Our aim is a crystal with a density of 5.19 g/cm³, within 0.20 g/cm³, among 15 crystals of four elements. We calculate candidates one after the other with MACE-MPA-0 in MACE.

Below, we list the mean atomic mass of each candidate, available before the search.

```
candidate,mean atomic mass (u)
Ca2CdC3N6 (C2/m),26.05
Ce4Cu2AuPd (Pmmm),123.87
Cu8SeSO2 (F-43m),54.28
GaCd2AgO4 (P2/m),58.30
Ba10Al10InBi (Pmm2),89.41
LaGdGe2Sn2 (Pmm2),113.14
CaOsSeO2 (P4/mmm),68.26
MnFe3NiPt3 (P2/m),108.30
Y2ScAlO6 (Cm),34.57
Mg3Zn4CdO8 (Pm),35.93
HfVSiC (R3m),67.38
AlGaIn2As4 (R3m),78.25
Al2GaBAs4 (P-42m),54.27
MgZn3Te2Se2 (Pm),79.20
Cr4AlCuS8 (F-43m),39.64
```

Among crystals of four elements, a higher mean atomic mass mostly goes with a higher density, according to earlier results. The search uses this to pick candidates. The search begins with MnFe3NiPt3. Its density is 13.14 g/cm³. To bring the value down, we take Y2ScAlO6, a crystal with a lower mean atomic mass of 34.57 u. The result is 4.05 g/cm³. By linear estimate from the last two results, the target lies near a mean atomic mass of 43.82 u. The closest remaining candidate, Cr4AlCuS8 at 39.64 u, gives 3.74 g/cm³. Against the rule of thumb, Cr4AlCuS8 takes us further from the target. The mean atomic mass is clearly not all that counts, and we go on. We are below the target and move to a higher mean atomic mass: Cu8SeSO2, at 54.28 u, yields 5.25 g/cm³. With this result the crystal matches 5.19 g/cm³, and the search stops after four runs.